Target for WS2 (P6_3/mmc): an energy above the undeformed crystal of 24 meV/atom, within 1 meV/atom. I change the isotropic strain and calculate each setting with PBE+D3(BJ) in the unnamed code. For this, I am restricted to runs at -2.4, -1.8, -1.2 and -0.6 %.

Run 1 at -1.2 %: 6 meV/atom.
The current value is too low, and the energy rises as the crystal is deformed further. That points me to -1.8 %, which came out at 13 meV/atom.
Closer, but not there yet. Going further in the same direction, -2.4 % gives 24 meV/atom.
That matches 24 meV/atom within tolerance. Done.